Target: a mean nearest-neighbour distance of 2.9681 Å for Sc2ZnPb (P4/mmm), with a tolerance of 0.0005 Å. The setting to vary is the strain along [100] under uniaxial stress, and the calculations use PBEsol in CP2K 2026.2. We can only run the calculations at 0, +1.5, +3 and +4.5 %.

We start at +3 % and get 2.9719 Å. The current value is too high. From physics, stretching a crystal usually moves its atoms apart. That points us to +1.5 %, and the run gives 2.9681 Å. That is within the tolerance, and the search ends after two runs.